Wanted is the isotropic strain at which the pressure of TiAl (P4/mmm) comes to 10.7 GPa, give or take 0.9 GPa. The answer comes from calculations with PBEsol in the unnamed plane-wave code. The available settings are limited to -3, -2.5, -2, -1.5, -1, -0.5, +0.5, +1, +1.5, +2 and +3 %.

The first run is at +0.5 % and gives −1.7 GPa. So far the value is too low. It is known that compressing the lattice raises the pressure. This points to −0.5 % as the next setting. The result is 1.9 GPa.

A linear estimate from the last two runs puts the target at about −2.94 %. The closest setting on offer is −3 %. It gives 13.1 GPa. Joined by a straight line, the last two runs reach the target at about −2.46 %. So the next run is at −2.5 %, the nearest setting available. It gives 10.5 GPa. This lies within the tolerance. The search ends after four runs.